**The work function of films that contain manganese and the search for a given value**

Which of 14 films that contain manganese has a work function of 4.92 eV, within 0.05 eV? To find out, I calculated the work function of the candidates one at a time with PBEsol in GPAW 26.7.0.

The table below lists the mean nearest-neighbour distance of each candidate, as known from earlier calculations.

```
candidate         crystal structure                     film  mean nearest-neighbour distance (Å)
MnAl2Pt3(110)                     –  13 Å, Mn at the surface                               2.5834
TaMnGe4(100)                   C2/m                   16.5 Å                               2.6021
MnNiTe2(10-10)                P-3m1                    3.5 Å                               2.6216
MgMn2InGe2(100)                   –   8 Å, In at the surface                               2.5523
Mn2AsP(010)                  Pmc2_1                   11.8 Å                               2.2718
MnB(001)                       Pnma                    6.1 Å                               1.9157
MnP(001)                       Pnma                    5.8 Å                               2.2596
MnCdCoSi(110)                  P4mm                    5.8 Å                               2.4210
Mn2Al3B10(11-20)                  –   8 Å, Mn at the surface                               1.8942
Mn2As(100)                   P4/nmm                    8.9 Å                               2.4067
Mn2AlB2(100)                   Cmmm                    4.3 Å                               1.9991
CsMnP(100)                   P4/nmm                    5.7 Å                               2.6241
MgMn2AlGe2(001)                   –  12 Å, Mg at the surface                               2.5469
Mn2Al(110)                   I4/mmm                    9.7 Å                               2.3415
```

Among films that contain manganese, a larger mean nearest-neighbour distance has mostly gone together with a smaller work function in earlier results, and this guided the search.

Starting with MnCdCoSi(110), I obtained a work function of 4.55 eV. This value is too low. A smaller mean nearest-neighbour distance was called for, so I chose Mn2Al(110), at 2.3415 Å, which gave 4.89 eV. This crystal is therefore the one sought, found after two runs.